Task: find which of 10 crystals of four elements has a longitudinal speed of sound of 3.90 km/s, within 0.10 km/s. The longitudinal speed of sound is calculated for one candidate at a time, with SevenNet-l3i5 in SevenNet 0.13.0. The candidates and their volume per atom, as found in earlier calculations, are as follows.

```
candidate     structure  volume per atom (Å³)
Ba2MgTeO6         Fm-3m                 13.97
Zn2Fe3Co3C2        P4mm                 10.63
MgGaInS4            R3m                 22.11
Y2TiAlO6         P4/mmm                 11.01
LiInSnO4         Pmc2_1                 12.61
Sr4TiRuO8          Cmmm                 14.05
Zr2SiGeO8           I-4                 10.50
Al7Co3Ni2Pt2       P2/m                 12.65
CsLiMoO4          F-43m                 22.51
Sc2NiGeN4         P-6m2                 12.04
```

The choice follows a trend seen in earlier results. For crystals of four elements, those with a larger volume per atom mostly have a lower longitudinal speed of sound.

1. Run 1 is Y2TiAlO6. The longitudinal speed of sound comes out at 7.62 km/s.
2. Above target. Next candidate: CsLiMoO4, whose volume per atom is larger at 22.51 Å³. Result: 3.84 km/s.

This is the crystal that was looked for. The search ends after two runs.